### FeCuO2 (C2/m): finding the biaxial strain in the (001) plane that gives the wanted maximum atomic spin moment

We want the maximum atomic spin moment of FeCuO2 (C2/m) to be 3.552 μB, give or take 0.010 μB. The setting we change is the biaxial strain in the (001) plane. Each run is a PBEsol calculation in GPAW. The calculations can be done at -1.2, 0, +1.2 and +2.4 %. No other settings are available.

The first run, at 0 %, gives 3.467 μB.

Too low. We do not yet know which way the setting should move. A second run at -1.2 % gives 3.326 μB.

A straight line through the last two runs reaches the target at about +0.7 %. The nearest available setting is +1.2 %. It gives 3.552 μB.

This is close enough to the target of 3.552 μB, and we stop after three runs.